Which of 14 crystals that contain fluorine has a band gap of 7.1 eV, within 0.3 eV? The search answers this by calculating one candidate at a time with r2SCAN in VASP 6.6.1. The crystal structures had been relaxed with r2SCAN+D3(BJ) before these calculations. Each candidate appears below with its known mean atomic mass.

```
candidate,mean atomic mass (u)
Cs2CdCl2F2 (P4/mmm),70
GeF4 (C2/c),30
TiCl2F2 (Cmmm),31
SnF4 (C2/c),39
SF6 (Im-3m),21
HgF (wurtzite),110
PbF4 (C2/c),57
Na2CdCl2F2 (P4/mmm),38
HgPbF6 (P4/mmm),65
HgF (zinc blende),110
Rb2CdCl2F2 (P4/mmm),56
AgF2 (Pbca),49
SnH4N2F2 (C2/m),21
SiF4 (C2/c),21
```

The choice of candidates is guided by earlier results. For crystals that contain fluorine, those with a higher mean atomic mass mostly have a smaller band gap.

1. The first run is for Cs2CdCl2F2. It gives 4.1 eV.
2. This result is too low. A crystal with a lower mean atomic mass is therefore next. This is SnF4, with a mean atomic mass of 39 u. It gives 4.0 eV.
3. Contrary to the rule of thumb, SnF4 moved the result away from the target. Other factors besides the mean atomic mass play a part. The search goes on from here. Since the result is too low, we go to a lower mean atomic mass: SF6, at 21 u, gives 7.0 eV.

This value is close enough to the target. No further crystal is checked.